## Minimum direct gap of AlB2N3 (Fmm2) as a function of pressure, and where it meets the target

The question here is at which pressure the minimum direct gap of AlB2N3 (Fmm2) reaches 3.22 eV, within 0.01 eV. I answered it with LDA calculations in SIESTA. I should say that runs are possible at 0, 1, 2 and 3 GPa and at nothing in between.

I started at 1 GPa, which gave 3.31 eV.

That is too high, and from one run alone it isn't clear which way to go, so the second run was at 3 GPa. It gave 3.23 eV.

This result is close enough to 3.22 eV, so no further runs are needed. The search took two runs in total.